This search covers 9 crystals that contain tantalum. The target is a formation energy of −0.5246 eV/atom, within 0.0500 eV/atom, and each candidate gets its own LAK run in VASP 6.6.1. For all candidates, the mean atomic mass is known in advance:

```
candidate    structure  mean atomic mass (u)
HfTaV2Ge2         P4mm                 101.1
Ta2WMo3         P4/mmm                 138.9
Ta7Ir             Pm-3                 182.4
TaNbW2           F-43m                 160.4
TaGe       zinc blende                 126.8
Ta2Nb3N5          R-3m                  71.1
ScTaPb2O6         Amm2                  73.6
TaMoN2           P-3m1                  76.2
Ta2VN3             R32                  75.8
```

Earlier results show a trend for crystals that contain tantalum. A higher mean atomic mass usually comes with a higher formation energy. We choose candidates with this in mind. We start with Ta2VN3, which gives −1.2452 eV/atom. This is too low, so we pick a crystal with a higher mean atomic mass: HfTaV2Ge2, at 101.1 u. It gives −0.5275 eV/atom. That matches −0.5246 eV/atom. The search ends after two runs.